## Matching a target formation energy within crystals of three elements

Candidates from 12 crystals of three elements are calculated one by one with PBEsol in SIESTA until one has a formation energy of -0.4777 eV/atom within 0.1000 eV/atom. Values of mean nearest-neighbour distance for all candidates, taken from earlier calculations, are as follows.

| candidate | structure | mean nearest-neighbour distance (Å) |
|---|---|---|
| Si3Ge7C2 | Cm | 2.200 |
| AuPdSn8 | C222 | 2.813 |
| HfAlPd2 | Heusler | 2.752 |
| Cd3TeS2 | I-4m2 | 2.596 |
| TaAlO4 | I4_1md | 1.913 |
| CdAgSb | half-Heusler | 2.847 |
| Si3GeO8 | Pmmm | 1.792 |
| HfSnS4 | Cmmm | 2.509 |
| Hf3MoN2 | Amm2 | 2.135 |
| In4BiSb3 | Cm | 2.846 |
| MnAlMo | I4mm | 2.509 |
| Cs4Ba5Na3 | Amm2 | 4.120 |

Since earlier results for crystals of three elements show that a larger mean nearest-neighbour distance mostly goes with a higher formation energy, the choice follows this trend.

The first candidate, Si3GeO8, gives -2.4727 eV/atom.

This is too low, so a crystal with a larger mean nearest-neighbour distance follows: CdAgSb (2.847 Å), which gives 0.0467 eV/atom.

A straight line through the last two points gives a mean nearest-neighbour distance of about 2.627 Å. We take Cd3TeS2, whose mean nearest-neighbour distance of 2.596 Å is nearest among those left, and obtain -0.5099 eV/atom.

This crystal matches the target of -0.4777 eV/atom within tolerance and is the one sought, found after three runs.